# Which of the crystals that contain silver has the wanted elastic constant C13

An elastic constant C13 of 75 GPa, within 3 GPa, is sought among 16 crystals that contain silver. The elastic constant C13 of each candidate is obtained separately from a PET-OMat-S calculation in UPET.

Values of the volume per atom from earlier calculations are available for all candidates and are shown below.

\begin{tabular}{lrr}
\hline
candidate & structure & volume per atom (Å³) \\
\hline
ZnAg2SiTe4 & I-4 & 30.72 \\
SrAg2S2 & I4\_1/amd & 24.49 \\
InCuAg2 & I4/mmm & 17.43 \\
Ag3AuCl4 & I4/mmm & 22.23 \\
AlCo5Ag6 & P3m1 & 14.87 \\
Al4AgPd & P4/mmm & 18.49 \\
CoCu2Ag & P3m1 & 13.23 \\
Al6Co3AgIr2 & P-3m1 & 13.17 \\
MnCuAgSiTe4 & I-4 & 29.25 \\
MnCuAgSnSe4 & I-4 & 25.78 \\
In5Ni2Ag2Bi & P3m1 & 21.79 \\
MnBe3AgAu3 & R3 & 14.04 \\
NaLiAg2Te2 & P-3m1 & 24.61 \\
Ag2AuSb & P3m1 & 20.34 \\
Zr2AgPt & P4/mmm & 19.58 \\
Sr2CrAgO4 & P4/mmm & 14.94 \\
\hline
\end{tabular}

Earlier results for crystals that contain silver show that those with a larger volume per atom mostly have a lower elastic constant C13, and this guides the choice of candidates.

First to be calculated is SrAg2S2, which comes out at 29 GPa. The value is too low, which points to a smaller volume per atom. The next choice, Sr2CrAgO4 at 14.94 Å³, yields 25 GPa. With Sr2CrAgO4 the value went the wrong way, despite what the volume per atom suggested, so more than the volume per atom is at work here. Further candidates follow. Since the result lies below the target, the next candidate should have a smaller volume per atom. The crystal Al6Co3AgIr2, with 13.17 Å³, gives 103 GPa. A linear estimate through the previous two points places the target at a volume per atom near 13.81 Å³. Of the untried candidates, MnBe3AgAu3 with 14.04 Å³ lies closest and comes out at 87 GPa. Since the result lies above the target, the next candidate should have a larger volume per atom. The crystal AlCo5Ag6, with 14.87 Å³, gives 76 GPa. The value is close enough to the target of 75 GPa, so the search ends with this crystal.